### Selecting from crystals of space group C2/m by minimum direct gap

The task is to find, among 11 crystals of space group C2/m, one whose minimum direct gap is 0.91 eV within 0.07 eV. Calculations use r2SCAN in the unnamed code, one crystal at a time.

Candidates and their mean nearest-neighbour distance, known from earlier calculations:

```
candidate	mean nearest-neighbour distance (Å)
ScIn2Cu3O6	1.910
Mg2TaN3	2.127
YCN	1.698
Pb3Se2S	3.034
SrW2O6	1.966
Ba2Na4SrCaBi4	3.231
SiGeO4	1.795
AlIn2Cu3O6	1.902
Sc3GaN4	2.168
HfTi3O8	1.963
Pb7SeS6	2.986
```

Earlier results show a pattern for crystals of space group C2/m. Those with a larger mean nearest-neighbour distance mostly have a smaller minimum direct gap, which guides the next pick.

ScIn2Cu3O6 is run first and yields 1.40 eV. Too high, so next is Sc3GaN4, with its larger mean nearest-neighbour distance (2.168 Å). It comes out at 0.93 eV. That matches the target of 0.91 eV, so this is the crystal sought. The search ends after two runs.